I wanted to find the biaxial strain in the (111) plane at which Sr2ZrTiO6 (Fm-3m) has a density of 5.29 g/cm³ (tolerance 0.01 g/cm³), so I ran GPAW with PBEsol at several settings. Of all the settings, only -2, -1, 0, +1 and +2 % are open to me for runs.

I began with −2 %, which gave 5.41 g/cm³.

The value so far was too high. Since stretching a crystal usually lowers its density, I knew which side to go to, and the next run at 0 % gave 5.29 g/cm³.

That falls within the tolerance, so I did not need further runs. It took two runs in all.